### Selecting one of the crystals of four elements by its minimum direct gap

This search goes through 15 crystals of four elements to find a minimum direct gap of 1.112 eV within 0.100 eV. The calculations use r2SCAN in VASP 6.6.1, one candidate at a time. The table below gives the formation energy of each candidate. All values come from earlier calculations.

```
candidate            formation energy (eV/atom)
SrTi2PbO6 (P-6m2)                        −2.756
Zn3Pb3Te5S (P3m1)                        −0.423
BaSrSn2S6 (Imm2)                         −1.191
CuSiSbS (R3m)                            −0.213
NaMgBO3 (C2/c)                           −2.664
Si3Ge2PbN8 (Pm)                          −0.463
Sr3Zr2HfO9 (Cmmm)                        −3.637
AlGaAg2S4 (I-4)                          −0.780
GaInCdSe4 (P222)                         −0.727
Sc2GeTe2S2 (I-4m2)                       −1.141
Ti2SnPb3O9 (P4/mmm)                      −2.262
AlGaInN3 (Cm)                            −0.789
Ga2InAsP2 (I-4m2)                        −0.431
HfTiGe2O6 (Fm-3m)                        −2.236
Sc2AlInN4 (P-4m2)                        −1.303
```

For crystals of four elements, earlier results link the formation energy to the minimum direct gap. Those with a higher formation energy mostly have a smaller minimum direct gap. The search makes use of this trend. For NaMgBO3, the first candidate, the minimum direct gap is 4.656 eV. Too high a result calls for a higher formation energy. The candidate CuSiSbS, at −0.213 eV/atom, gives 1.166 eV. This crystal is the one that was sought. Its value matches the target of 1.112 eV within the tolerance.